Volume per atom of SnO2 (rutile) as a function of biaxial strain in the (100) plane

Calculations with PET-OMat-S+D3(BJ) in UPET were used to determine the biaxial strain in the (100) plane at which the volume per atom of SnO2 (rutile) reaches 12.309 Å³, within 0.020 Å³. No settings other than -3.6, -2.4, -1.2 and 0 % were considered in the calculations.

The first run, at 0 %, gives 12.421 Å³. The next run used −1.2 %, which gave 12.308 Å³. This setting was chosen on the side indicated by physics, since stretching a crystal usually gives it more volume and the preceding value was too high. This value lies within the tolerance, so the search was concluded after two runs.